For TiSnS4 (Imma), the strain along [100] under uniaxial stress is varied until the volume per atom comes within 0.02 Å³ of 22.33 Å³. All runs use PBE in VASP. The settings that can be computed are -1, 0, +1 and +2 %.

Starting at 0 % gives a value of 22.46 Å³.

The value so far is too high. It is known that stretching a crystal usually gives it more volume. The next setting is therefore −1 %. It gives 22.32 Å³.

This lies close enough to the target of 22.33 Å³. The search stops after two runs.